**Selecting among crystals that contain lead a crystal with a prescribed band gap**

Among 10 crystals that contain lead, one is sought whose band gap equals 1.4 eV within 0.1 eV. The candidates are calculated one after the other with LDA in Quantum ESPRESSO. Before these calculations, the structures were relaxed with r2SCAN. The table below lists the mean atomic mass of each candidate, which is already known.

| candidate | mean atomic mass (u) |
|---|---|
| CaSn2PbO6 (Fm-3m) | 58 |
| HfAl2PbO6 (P4/mmm) | 54 |
| BaHfSnPbO6 (P4mm) | 74 |
| Li2CdPb (P-6m2) | 83 |
| Ba2TiPbO6 (P4/mmm) | 63 |
| GePb3C2 (P3m1) | 120 |
| ZrSnPb2O6 (Fm-3m) | 72 |
| Ba2WPbO6 (I4/m) | 76 |
| MgPb2SeS2 (I4/mmm) | 97 |
| Ge5Sn2Pb (P3m1) | 101 |

The choice is guided by earlier results for crystals that contain lead: where the mean atomic mass is higher, the band gap mostly takes a smaller value. The first crystal calculated is MgPb2SeS2, with a result of 0.8 eV. To raise the result, the search moves to a lower mean atomic mass: Li2CdPb, with 83 u, gives 0.0 eV. For Li2CdPb, the result moved in the wrong direction, which shows that the mean atomic mass is not the sole guide. The search is continued. As the value falls short of the target, the next candidate should have a lower mean atomic mass. This is HfAl2PbO6, at 54 u, which gives 2.2 eV. A straight line through the last two results puts the target at a mean atomic mass of about 65 u. Of the crystals left, Ba2TiPbO6 comes nearest, with 63 u. It gives 0.7 eV. The last two results, joined by a straight line, point to a mean atomic mass of about 59 u. The nearest candidate left is CaSn2PbO6 (58 u), which gives 1.4 eV. The result matches the target of 1.4 eV within the tolerance, so this crystal is the one looked for, found after five runs.